At which biaxial strain in the (0001) plane does the minimum direct gap of WS2 (P6_3/mmc) reach 1.44 eV, within 0.03 eV? Calculations with PBEsol in GPAW answer this. Before these calculations, all structures had been relaxed with PBE+D3(BJ). The data set covers -1.5, 0, +1.5 and +3 % and no other settings.

The first run, at 0 %, gives 1.81 eV.

Too high. A single run gives no direction, so we try -1.5 %. The result is 2.04 eV.

A linear estimate from the last two runs gives about +2.4 %. We run at the nearest setting, +3 %, and get 1.45 eV.

This matches the target of 1.44 eV within the tolerance. The search stops after three runs.